Finding the pressure that gives SiC (P3m1) the wanted lattice parameter c

The aim here is to find the pressure at which SiC (P3m1) has a lattice parameter c of 34.844 Å, within 0.020 Å. The calculations use Vashishta in LAMMPS. Runs exist for 0, 2.5, 5 and 7.5 GPa and for no other settings.

Starting at 0 GPa, we get 35.224 Å.

The value so far is too high. Since pressure usually shortens the lattice parameters, the next setting to try is 5 GPa, which gives 34.962 Å.

Drawing a straight line through the last two results puts the target near 7.3 GPa. The nearest setting we can use is 7.5 GPa, with a result of 34.841 Å.

That counts as a match for the target, and the search ends here after three runs.

The table below lists every run from the text above, from first to last.

```
pressure (GPa)   c (Å)
0               35.224
5               34.962
7.5             34.841
```